For LaPt2Si (R-3m), the strain along [11-20] under uniaxial stress is varied until the Fermi velocity reaches 6.25 ×10⁵ m/s within 0.01 ×10⁵ m/s. Each run is a PBE calculation in CP2K. No values are stored for settings other than -1, 0, +1 and +2 %.

First, at 0 %: 6.16 ×10⁵ m/s. Too low so far. A single point cannot tell which way the value moves, so another run is made at +1 %, giving 6.21 ×10⁵ m/s. The last two runs, joined by a straight line, point to about +1.8 %. The nearest setting available is +2 %, and it gives 6.25 ×10⁵ m/s. With the target of 6.25 ×10⁵ m/s met within the tolerance, the search ends.

Each run mentioned so far is given below, in order of execution.

```
strain (%)  mean Fermi velocity (×10⁵ m/s)
0                                     6.16
1                                     6.21
2                                     6.25
```